Finding a target maximum zone-centre phonon frequency without LO shift among crystals with the half-Heusler structure

Candidates: 10 crystals with the half-Heusler structure. Target: a maximum zone-centre phonon frequency without LO shift of 116.1 cm⁻¹, within 7.0 cm⁻¹. Method SevenNet-0, code SevenNet 0.13.0, one candidate per run. The volume per atom of each candidate is known from previous calculations:

| candidate | volume per atom (Å³) |
|---|---|
| CoMoSi | 14.075 |
| NaAgO | 15.453 |
| CoPtSi | 14.113 |
| AlCoNi | 13.687 |
| AlInCu | 18.911 |
| PtReSb | 19.522 |
| AlInHg | 25.612 |
| AlInPd | 19.997 |
| HfZnSb | 24.575 |
| YNiBi | 22.867 |

The choice follows a trend seen in earlier results for crystals with the half-Heusler structure: where the volume per atom is larger, the maximum zone-centre phonon frequency without LO shift is mostly lower.

The search starts with NaAgO, which gives 235.2 cm⁻¹. The value is above the target, so YNiBi comes next. Its volume per atom, 22.867 Å³, is larger, and its result is 151.3 cm⁻¹. The result exceeds the target. Next is a crystal with a larger volume per atom, HfZnSb (24.575 Å³), which gives 147.5 cm⁻¹. Too high. The next choice is AlInHg, whose volume per atom is larger at 25.612 Å³. It yields 115.1 cm⁻¹. This crystal meets the criterion, so no further candidates are checked.